The electron affinity of films that contain strontium and the search for a match

Which of 11 films that contain strontium comes to an electron affinity of 3.1 eV, within 0.1 eV, is found by calculating the candidates one after another with PBE in VASP. The crystal structures used here had been relaxed beforehand with a different method, PBEsol.

Previous calculations have established the band gap of every candidate. These values are collected in the following table.

```
candidate,crystal structure,film,band gap (eV)
SrMgS2(001),–,"10 Å, Sr at the surface",1.951
BaSr4O5(010),Immm,10.4 Å,2.331
SrTe(110),rock salt,7.0 Å,0.999
SrHfO3(100),I4/mcm,11.4 Å,3.953
BaSrBiCl(110),P4/mmm,13.2 Å,0.277
SrSiN2(010),P2_1/c,7.3 Å,1.857
Sr2ZrTiO6(100),I4/m,11.2 Å,2.992
BaSrTe2(110),–,"9 Å, Ba at the surface",1.530
BaSrF4(110),–,"8 Å, Ba at the surface",5.337
SrCaAl4Si4(11-20),–,"8 Å, Sr at the surface",0.267
SrZnNF(100),P4/nmm,7.3 Å,1.045
```

The choice of candidates is guided by what earlier results show for films that contain strontium: a larger band gap usually comes with a smaller electron affinity. The first candidate is BaSr4O5(010), whose electron affinity comes out at 1.1 eV. This is too low, so the next candidate should have a smaller band gap: SrCaAl4Si4(11-20), with 0.267 eV. It gives 3.2 eV. The value now falls within the accepted range around the target, so this is the crystal the search was after.